Using LDA in FLEUR MaX-R8.1, we searched for the biaxial strain in the (0001) plane that brings the minimum direct gap of WMoSe4 (P-6m2) to 1.37 eV, with a tolerance of 0.01 eV. All calculations start from structures that had previously been relaxed with r2SCAN+D3(BJ). The set of settings we were able to run comprises -1, 0, +1 and +2 % and nothing else.

The first run, at 0 %, gave 1.28 eV. As the value fell short of the target and one point could not show the way, we added a run at +2 %, which returned 1.09 eV. Following a straight line through the previous two results, we expected to meet the target at about -0.9 %. The closest available setting, -1 %, gave 1.37 eV. That is close enough to the target of 1.37 eV, and no further runs were needed.

The runs discussed in this report are summarised below, arranged in the order in which they were performed.

| strain (%) | minimum direct gap (eV) |
|---|---|
| 0 | 1.28 |
| 2 | 1.09 |
| -1 | 1.37 |